Which of 12 crystals of space group P-4m2 reaches an elastic constant C33 of 53 GPa, within 2 GPa, is settled by calculation. With r2SCAN+D3(BJ) in VASP 6.6.1, the candidates are treated one at a time. We begin from the mean nearest-neighbour distance of the candidates, available from earlier calculations and listed below.

```
candidate   mean nearest-neighbour distance (Å)
Ga2SbAs                                    2.52
Al3GaSb2P2                                 2.48
HgCdSe2                                    2.65
InBN2                                      1.78
Hg2SeS                                     2.59
Al2SbAs                                    2.52
Ga2AsP                                     2.38
HgCdTe2                                    2.83
Mg2SeS                                     2.48
Cd2SeS                                     2.57
CdHgS2                                     2.54
In2SbAs                                    2.70
```

Among crystals of space group P-4m2, a larger mean nearest-neighbour distance has mostly gone together with a lower elastic constant C33 in earlier results, and the search makes use of this.

1. The first candidate is Cd2SeS, whose elastic constant C33 comes out as 70 GPa.
2. Since the value is too high, the next candidate is Hg2SeS, with a larger mean nearest-neighbour distance of 2.59 Å. Its result is 66 GPa.
3. Too high. Following the rule of thumb, we choose HgCdSe2, whose mean nearest-neighbour distance of 2.65 Å is larger, and find 62 GPa.
4. To bring the value down, we move to a larger mean nearest-neighbour distance and take In2SbAs, at 2.70 Å. The calculation gives 73 GPa.
5. Contrary to the rule of thumb, In2SbAs lies further from the target. Evidently the mean nearest-neighbour distance is not the whole story, and we continue. Since the value is too high, the next candidate is HgCdTe2, with a larger mean nearest-neighbour distance of 2.83 Å. Its result is 53 GPa.

Its result lies within the tolerance of the target, so this is the crystal sought, found after five runs.